The biaxial strain in the (111) plane required for a chosen density in Ni2AgSn (Heusler)

At which biaxial strain in the (111) plane does the density of Ni2AgSn (Heusler) come to 9.62 g/cm³, to within 0.02 g/cm³? We answer this question with PET-OMat-S calculations in UPET. The search is restricted to the settings at which runs can be performed, namely 0, +0.8, +1.6 and +2.4 %.

We begin at +2.4 %, which yields 9.40 g/cm³. As the value found so far is too low and stretching a crystal usually lowers its density, the search continues with +1.6 %. The result at this setting is 9.51 g/cm³.

A linear estimate from the last two results places the target near +0.80 %. We therefore run at +0.8 %, the nearest setting available, and obtain 9.61 g/cm³. This agrees with the target within the tolerance, and the search concludes.